### Selecting a crystal by formation energy from a set of crystals that contain germanium

In this exercise we search among 13 crystals that contain germanium for one whose formation energy is -0.96 eV/atom within 0.10 eV/atom. Each candidate is calculated in turn with PBE+rVV10L in VASP. Before any calculation, the mean atomic mass of all candidates is known. It is listed below.

\begin{tabular}{lrr}
\hline
candidate & structure & mean atomic mass (u) \\
\hline
Ni3PdSi2Ge2 & Pm & 60.49 \\
GeBi2Te2Se2 & R3m & 129.10 \\
Zr3GeO8 & C2/m & 39.52 \\
Hf3Ge4Sn & P-43m & 118.09 \\
WGe2 & I4/mmm & 109.70 \\
Si5GeN8 & I-4 & 23.22 \\
Hf3GeO8 & C2/m & 61.34 \\
WSiGe & I4mm & 94.85 \\
Ge2N2O & Cmc2\_1 & 37.85 \\
Zr2SiGe & Pmn2\_1 & 70.79 \\
ZnGeAs2 & R3m & 71.96 \\
Ta2NbWGe8 & Pmmm & 101.64 \\
Si5Ge & P3m1 & 35.51 \\
\hline
\end{tabular}

The search is guided by a trend seen in earlier results for crystals that contain germanium. In these, the ones with a higher mean atomic mass mostly have a higher formation energy as well. First we calculate ZnGeAs2 and obtain a formation energy of -0.07 eV/atom. The value lies above the target, so the next candidate should have a lower mean atomic mass. We take Zr3GeO8, with 39.52 u, and obtain -2.98 eV/atom. From a linear estimate through the last two results, the target should lie at a mean atomic mass near 62.04 u. Of the candidates still open, Hf3GeO8 at 61.34 u is nearest. It gives -3.09 eV/atom. The result for Hf3GeO8 moved away from the target, against the rule of thumb, so the mean atomic mass is not all that counts. We continue the search. We are below the target and therefore move to a higher mean atomic mass. For Zr2SiGe, at 70.79 u, we find -0.90 eV/atom. With this result the search ends, since the crystal matches the target of -0.96 eV/atom.